Our task is to find the pressure at which Ta3W2C5 (I4/mmm) has a volume per atom of 10.55 Å³, within 0.01 Å³. We shall do this by running PET-OMAD-S calculations in UPET. Only the following settings are available for the runs: 0, 2, 4 and 6 GPa.

We begin at 0 GPa, which gives 10.68 Å³.

With the value currently too high, we can use the fact that pressure lowers the volume per atom. This points us to 2 GPa, which gives 10.62 Å³.

The last two runs define a straight line, which crosses the target near 4.3 GPa. The closest setting on offer is 4 GPa. It gives 10.55 Å³.

This lies within the tolerance, so the search is finished after three runs.

For reference, here are all of the runs from this example, in the order we made them.

| pressure (GPa) | volume per atom (Å³) |
|---|---|
| 0 | 10.68 |
| 2 | 10.62 |
| 4 | 10.55 |